## Looking for the right minimum direct gap among crystals of two elements

Which of 12 crystals of two elements has a minimum direct gap of 6.1 eV, within 0.2 eV? To find out, we calculate the minimum direct gap with HSE06 in VASP 6.6.1, one candidate at a time. The volume per atom of every candidate is known from previous calculations. Here they are:

| candidate | structure | volume per atom (Å³) |
|---|---|---|
| Al2Ru | Fddd | 13.621 |
| SnS | Cmcm | 24.468 |
| Si3N4 | P31c | 10.400 |
| MgS | P4_2/mnm | 23.622 |
| SiGe | zinc blende | 21.344 |
| Rb2O | antifluorite | 26.037 |
| Ag2Te | Cmcm | 28.344 |
| Ta2O5 | C2/m | 18.045 |
| SnO2 | rutile | 12.054 |
| BaS2 | Immm | 30.480 |
| SiO2 | P4_12_12 | 15.173 |
| In2S3 | Cc | 26.748 |

Earlier results for crystals of two elements offer a useful guide: those with a larger volume per atom mostly have a smaller minimum direct gap.

SnO2 goes first, and its minimum direct gap comes out at 2.9 eV.

That falls short of the target, which points to a smaller volume per atom. The choice is Si3N4, with a volume per atom of 10.400 Å³, and it comes out at 6.2 eV.

This is the crystal we were looking for.